Matching a wanted minimum direct gap among crystals that contain lead

In this exercise we look among 8 crystals that contain lead for one with a minimum direct gap of 3.891 eV, within 0.100 eV. The minimum direct gap is calculated for one candidate at a time with G0W0@r2SCAN in VASP. The structures entering these calculations come from an earlier relaxation with HSE06. To guide the choice, the table below lists the mean atomic mass of each candidate, which is already known.

| candidate | structure | mean atomic mass (u) |
|---|---|---|
| Ca2PbO4 | I4/mmm | 50.19 |
| Ti3Pb2O8 | C2/m | 52.77 |
| MgSnPbSe3 | P3m1 | 97.85 |
| CdPb5S6 | C2/m | 111.73 |
| ZrAl2PbO6 | R32 | 44.84 |
| Li8SnPbO8 | Amm2 | 28.30 |
| ZrSnPb2O6 | Pmm2 | 72.03 |
| CsPbI3 | Cmcm | 144.16 |

Earlier results for crystals that contain lead show that those with a higher mean atomic mass mostly have a smaller minimum direct gap, and we use this to guide the choice of candidates.

1. Our first choice is MgSnPbSe3. Its minimum direct gap is 0.593 eV.
2. Since we are below the target, the next candidate should have a lower mean atomic mass. We choose Li8SnPbO8, whose mean atomic mass is 28.30 u, and get 4.136 eV.
3. A straight line through the last two results puts the target at a mean atomic mass of about 33.11 u. Nearest remaining: ZrAl2PbO6 (44.84 u), which gives 4.724 eV.
4. The rule of thumb fails for ZrAl2PbO6, whose result lies further from the target than before. The mean atomic mass alone does not settle the matter, and we carry on. Since we are above the target, the next candidate should have a higher mean atomic mass. We choose ZrSnPb2O6, whose mean atomic mass is 72.03 u, and get 3.842 eV.

That makes this crystal the one sought, and no further candidates need to be checked.